This report follows a search among 9 crystals that contain phosphorus. The target is a Debye temperature of 292 K within 2 K, and we calculate each candidate with PBEsol in the unnamed plane-wave code.

We already know the mean atomic mass of all candidates, as the following table shows.

```json
[
  {"candidate": "YP", "structure": "rock salt", "mean atomic mass (u)": 59.94},
  {"candidate": "AlGaIn2As2P2", "structure": "Fmm2", "mean atomic mass (u)": 67.27},
  {"candidate": "AlIn4As2P3", "structure": "R3m", "mean atomic mass (u)": 72.90},
  {"candidate": "Ca6Ag6SbAsP4", "structure": "P-6", "mean atomic mass (u)": 67.13},
  {"candidate": "Ga2CuPSeS", "structure": "C222_1", "mean atomic mass (u)": 57.50},
  {"candidate": "AlGa2In3P6", "structure": "P31m", "mean atomic mass (u)": 58.06},
  {"candidate": "SrPdP", "structure": "P6_3/mmc", "mean atomic mass (u)": 75.00},
  {"candidate": "AlGaIn2AsP3", "structure": "Cm", "mean atomic mass (u)": 61.77},
  {"candidate": "In2CuPSe2", "structure": "I-4m2", "mean atomic mass (u)": 80.35}
]
```

The choice follows a trend from earlier results for crystals that contain phosphorus: where the mean atomic mass is higher, the Debye temperature is mostly lower.

For Ga2CuPSeS, the first candidate, we get 348 K. To bring the value down, we take AlGaIn2As2P2, a crystal with a higher mean atomic mass of 67.27 u. The result is 318 K. By linear estimate from the last two results, the target lies near a mean atomic mass of 75.74 u. The closest remaining candidate, SrPdP at 75.00 u, gives 293 K. The result identifies this crystal as the one sought, which completes the search.